Adjusting the pressure to set the mean nearest-neighbour distance of ScZnTlC2 (P-4m2)

Using VASP 6.6.1 with PBE, we search for the pressure at which the mean nearest-neighbour distance of ScZnTlC2 (P-4m2) comes to 2.2210 Å within 0.0050 Å. Runs are only possible at the following settings: 0, 5, 10, 15 and 20 GPa.

The search begins at 15 GPa, with a result of 2.2127 Å. It is well established that pressure usually brings the atoms closer together. With the current value too low, the sensible next choice is 10 GPa, and it yields 2.2361 Å. Settings 10 GPa and 15 GPa are neighbours, and the target of 2.2210 Å lies between their results. Both are outside the tolerance, so the search ends here without success. Of the two, 15 GPa is closer, at 2.2127 Å. Joining the two results with a straight line suggests the target would be reached at about 13.2 GPa.